A target effective electron mass among crystals of four elements

Among 11 crystals of four elements, one with an effective electron mass of 0.31 mₑ, within 0.06 mₑ, is sought. Candidates are calculated one at a time with r2SCAN in VASP. From earlier calculations, the band gap of every candidate is already known.

```
candidate	band gap (eV)
Cd4Te2SeS (Cm)	0.90
Mg2ZnCd2Te5 (R3m)	1.55
Y2ScAlN4 (Cm)	1.01
CdSi2SnO6 (C2/c)	3.41
Cs2NaAlCl6 (Fm-3m)	4.90
MgZnCd2Se4 (R3m)	1.47
Y2ScInO6 (R3)	4.49
Ba2HfTiO6 (Pmm2)	2.74
Lu2AlGaO6 (Cm)	3.84
Mg2CdGe3O6 (Cm)	1.71
LiTa2AgO6 (Cmmm)	1.93
```

For crystals of four elements, earlier results show that the effective electron mass is mostly larger when the band gap is larger, so the next candidate is chosen with that in mind.

Calculated first, CdSi2SnO6 gives an effective electron mass of 1.67 mₑ. Since the value is too high, Y2ScAlN4 follows, with its smaller band gap of 1.01 eV. The result is 0.32 mₑ. This crystal meets the target within the tolerance, which ends the search.